# Which of the crystals of space group Cm meets a band gap target

Target band gap 0.666 eV, tolerance 0.100 eV, among 12 crystals of space group Cm. Calculations one candidate at a time, SCAN in VASP. The crystal structures were relaxed beforehand with LDA.

Known in advance for all candidates: the mean atomic mass.

<table>
<tr><th>candidate</th><th>mean atomic mass (u)</th></tr>
<tr><td>AlGa2P3</td><td>43</td></tr>
<tr><td>GaAl3As4</td><td>56</td></tr>
<tr><td>AlIn3As4</td><td>84</td></tr>
<tr><td>Ba2Ge2Te3Se3</td><td>104</td></tr>
<tr><td>SiGeN2O</td><td>29</td></tr>
<tr><td>TaNbWAsP2</td><td>99</td></tr>
<tr><td>TaWMoAsP2</td><td>100</td></tr>
<tr><td>GaAlAs2</td><td>62</td></tr>
<tr><td>ZrHfIn4Si2O14</td><td>46</td></tr>
<tr><td>TaReWAsP2</td><td>115</td></tr>
<tr><td>Mg2TiSn3O10</td><td>38</td></tr>
<tr><td>Ga3AlAs4</td><td>67</td></tr>
</table>

Guide for the search: in crystals of space group Cm, earlier results pair a higher mean atomic mass mostly with a smaller band gap.

1. First run on TaReWAsP2: 0.000 eV.
2. A lower mean atomic mass should raise the result. Candidate TaWMoAsP2 (100 u) gives 0.000 eV.
3. Since the value is below the target, AlIn3As4 follows, with its lower mean atomic mass of 84 u. It gives 0.648 eV.

This crystal is the one sought. Search complete.